This search targets a pressure of -4.3 GPa, within 0.2 GPa, for LaRe (CsCl type), varying the volume per atom. All runs use PBEsol in the unnamed plane-wave code. Calculations are available only at the following settings: 20.961, 21.834, 22.271, 22.708, 23.01 and 24.353 Å³.

The first run, at 21.834 Å³, gives -0.1 GPa. It is known that a smaller volume means a higher pressure. As the value was too high, the search moved to 22.708 Å³, and the result was -3.8 GPa. Moving further in the same direction, the next run at 23.01 Å³ gives -4.9 GPa, since the last step was not sufficient. The target of -4.3 GPa falls between the results for 22.708 Å³ and 23.01 Å³, which are neighbouring settings. Both results miss it by more than the tolerance. The nearest is 22.708 Å³, which gives -3.8 GPa. On a straight line between the two, the target corresponds to roughly 22.85 Å³.